**Tuning the maximum zone-centre phonon frequency without LO shift of GaAlAs2 (R3m) by strain along [0001] under uniaxial stress**

At what strain along [0001] under uniaxial stress does GaAlAs2 (R3m) attain a maximum zone-centre phonon frequency without LO shift of 366 cm⁻¹, to within 2 cm⁻¹? Calculations with PBEsol in CP2K 2026.2 are used to answer this. Within this study, a crystal can be evaluated at -4.5, -3, -1.5 and 0 % only.

The initial setting is 0 %. This gives 355 cm⁻¹. The initial calculation was made at an extreme setting and produced a value below the target. This leaves only settings on one side, and the search proceeds to -1.5 %, for which the result is 363 cm⁻¹. The last step brought the value closer but fell short, so the setting is advanced to -3 %. The result is 371 cm⁻¹. The search ends without a setting that satisfies the tolerance. Between the neighbouring settings -3 % and -1.5 % the result passes the target of 366 cm⁻¹, but neither is close enough. The best available is -1.5 %, at 363 cm⁻¹. Linear interpolation places the target at about -2.1 %.

The table that follows lists each of the runs described above, ordered as they were performed.

| strain (%) | max. phonon at Γ, no LO shift (cm⁻¹) |
|---|---|
| 0 | 355 |
| -1.5 | 363 |
| -3 | 371 |